The task: among 8 crystals that contain mercury, find a crystal with a maximum zone-centre phonon frequency without LO shift of 289 cm⁻¹, within 6 cm⁻¹. GPAW 26.7.0 with PBEsol calculates one candidate after another. The table below lists the mean nearest-neighbour distance of every candidate, taken from earlier calculations.

```
candidate              mean nearest-neighbour distance (Å)
ZnHg2Se3 (I-4m2)                                     2.558
Cd2HgTe2Se (I-4m2)                                   2.729
CaZnHgTe3 (P3m1)                                     2.758
CdHg2Te2Se (P3m1)                                    2.732
MgHgSb (half-Heusler)                                2.947
LiHg2Bi (Heusler)                                    3.139
CdHgSb (half-Heusler)                                2.957
CaHgF4 (Cmmm)                                        2.258
```

Earlier results for crystals that contain mercury guide the search. In these crystals, the maximum zone-centre phonon frequency without LO shift is mostly lower when the mean nearest-neighbour distance is larger. For CdHg2Te2Se, the first candidate, the calculated maximum zone-centre phonon frequency without LO shift is 166 cm⁻¹. Too low, so we pick a crystal with a smaller mean nearest-neighbour distance, namely ZnHg2Se3 at 2.558 Å. It yields 200 cm⁻¹. The value falls short, so the search moves to a smaller mean nearest-neighbour distance. CaHgF4, at 2.258 Å, returns 430 cm⁻¹. The results collected so far and the rule behind the search point to a mean nearest-neighbour distance between 2.258 Å and 2.558 Å. The untried candidates do not reach into this window, so the search closes without a find. Of the crystals computed, ZnHg2Se3 comes closest, with 200 cm⁻¹.